### Ta2Nb3WC3N3 (P31m): solving for the share of Nb replaced by Mo at a given formation energy

For Ta2Nb3WC3N3 (P31m), which share of Nb replaced by Mo brings the formation energy to −0.5655 eV/atom, within 0.0200 eV/atom? Each trial is a rev-vdW-DF2 calculation in CP2K. The available settings are 0, 33.3, 66.7 and 100 %. There are no runs at any other setting.

First run, at 0 %: −0.9172 eV/atom. We started at one end of the settings and landed too low. So the search continues on the only side left, with 33.3 %, giving −0.8142 eV/atom. Right direction, too short a step. So we go on to 66.7 %, which gives −0.6947 eV/atom. Same direction, one step further: 100 %, with −0.5575 eV/atom. Inside the tolerance. The search finishes after four runs. Interpolated between the runs, the setting for exactly −0.5655 eV/atom is about 98.1 %.

Written out in one place, the runs above in the order they were made:

```
share replaced (%)	formation energy (eV/atom)
0	-0.9172
33.3	-0.8142
66.7	-0.6947
100	-0.5575
```